We look for the biaxial strain in the (001) plane at which the maximum zone-centre phonon frequency without LO shift of Cu2HgGeS4 (I-42m) reaches 367 cm⁻¹, within 1 cm⁻¹, and answer this with PBEsol calculations in the unnamed plane-wave code. We restrict the search to 0, +0.75, +1.5 and +2.25 %, since the setup allows runs at these settings only.

We start at +2.25 % and get 357 cm⁻¹. Because the first run starts at the end of the available range and falls short of the target, the search continues only on the remaining side. Setting +1.5 % follows and yields 360 cm⁻¹.

A linear estimate from the last two runs puts the target near -0.25 %. We run the nearest available setting, 0 %, and get 367 cm⁻¹. This lies within the tolerance, and the search closes after three runs.

All runs so far appear in the following table in the order in which they were made.

| strain (%) | max. phonon at Γ, no LO shift (cm⁻¹) |
|---|---|
| 2.25 | 357 |
| 1.5 | 360 |
| 0 | 367 |